Which of 10 crystals that contain germanium has a longitudinal speed of sound of 7.9 km/s, within 0.2 km/s? The longitudinal speed of sound is calculated for one candidate at a time, with PBEsol in the unnamed code. The following table lists the candidates together with their volume per atom, taken from earlier calculations.

```
candidate,structure,volume per atom (Å³)
Zr3Ge3N8,Imm2,12.131
SiGe,Imm2,21.279
Si7Ge,Pm,20.316
Cs4TiGeCl12,R-3m,29.510
Si3Ge2PbC6,P31m,11.947
ZnCu2GeSe4,I-42m,21.398
Si3Ge3Sn2,P3m1,24.433
SiGe,P2_1,19.015
Ge2N2O,Cmc2_1,13.860
BeCu2GeTe4,I-4,24.997
```

The choice was guided by earlier results for crystals that contain germanium, in which the longitudinal speed of sound is mostly lower where the volume per atom is larger. First, SiGe (P2_1) is calculated, giving a longitudinal speed of sound of 5.6 km/s. With the result too low, Si3Ge2PbC6 is taken next, as its volume per atom of 11.947 Å³ is smaller. It gives 8.0 km/s. The target of 7.9 km/s is matched within the tolerance by this crystal, and the search was closed after two runs.